Finding the biaxial strain in the (001) plane that gives GaIn3P4 (Amm2) a chosen mean nearest-neighbour distance

The question here is at which biaxial strain in the (001) plane the mean nearest-neighbour distance of GaIn3P4 (Amm2) reaches 2.4791 Å, within 0.0009 Å. We answer it with calculations using r2SCAN in VASP. Calculations are available only at the following settings: 0, +0.75, +1.5 and +2.25 %.

Starting at +1.5 %, we obtain 2.4731 Å.

At this point the result is too low. It is known that stretching a crystal usually moves its atoms apart. The search therefore continues with +2.25 %, and the value becomes 2.4790 Å. The result lies within the tolerance, and no further runs are needed.